What biaxial strain in the (001) plane gives GeO2 (rutile) the volume per atom we are after

You wanted to know what biaxial strain in the (001) plane brings the volume per atom of GeO2 (rutile) to 9.917 Å³, give or take 0.030 Å³. I ran revPBE+D3 calculations in SIESTA to find out. The calculations can only be run at -2, -1, 0, +1 and +2 %.

Starting at -2 %, I obtained 9.652 Å³.

Because stretching a crystal usually gives it more volume, a value that is too low tells you which side of the range to search. I therefore went to 0 % and got 9.918 Å³.

That falls within the tolerance, so no further runs were needed.